## Finding the strain along [010] under uniaxial stress that gives Ta2NbV2C5 (Immm) the volume per atom we want

Which strain along [010] under uniaxial stress gives Ta2NbV2C5 (Immm) a volume per atom of 10.627 Å³, to within 0.010 Å³? We find out by calculating with MACE-MPA-0 in MACE. The runs are limited to -1.2, 0, +1.2 and +2.4 %, and nothing in between.

Running first at 0 %, we get 10.463 Å³.

Right now we are too low. Here the physics helps: stretching a crystal usually gives it more volume. That points us to +2.4 %, which gives 10.624 Å³.

We now hit 10.627 Å³ within the tolerance, which finishes the search after two runs.